We search for the pressure that brings the lattice parameter c of ScBP2 (P-3m1) to 12.69 Å within 0.01 Å, using r2SCAN in VASP. The setup permits calculations at 0, 2.5, 5 and 7.5 GPa and at no other settings.

A first calculation at 2.5 GPa returns 12.78 Å. The current result is too high, and pressure usually shortens the lattice parameters. The search therefore tries 7.5 GPa next and obtains 12.60 Å. A straight line through the last two runs reaches the target at about 5.0 GPa. The nearest available setting is 5 GPa, which gives 12.69 Å. The result lies within the tolerance, which ends the search after three runs.

All runs described so far appear in the table below in the order they were made.

| pressure (GPa) | c (Å) |
|---|---|
| 2.5 | 12.78 |
| 7.5 | 12.60 |
| 5 | 12.69 |